The search covers 11 crystals that contain oxygen, looking for a density of 8.1 g/cm³ give or take 0.2 g/cm³. Each candidate is calculated in turn, with SOGGA11 in VASP 6.6.1.

The table lists the mean atomic mass of each candidate, which is already known.

| candidate | structure | mean atomic mass (u) |
|---|---|---|
| CoPtO2 | R-3m | 71.50 |
| RuSbO3 | R3c | 54.17 |
| Hf3SnO8 | P2 | 65.18 |
| BaAl2O4 | P6_322 | 36.47 |
| BaAlGaO4 | P6_3 | 42.58 |
| CaAlBiO | P6_3mc | 73.01 |
| Ba2Al3GaO8 | P3 | 39.52 |
| CrSbO3 | R3c | 44.35 |
| TeO3 | Pnma | 43.90 |
| GaCuO2 | R-3m | 41.32 |
| CaAlPO | P6_3mc | 28.51 |

Among crystals that contain oxygen, a higher mean atomic mass has mostly gone with a higher density in earlier results. The search uses this as a guide, within crystals that contain oxygen.

CrSbO3 is calculated first and gives 5.9 g/cm³.

Since the value is too low, RuSbO3 is chosen for its higher mean atomic mass of 54.17 u. Its result is 8.0 g/cm³.

This crystal is the one sought. The search is complete after two runs.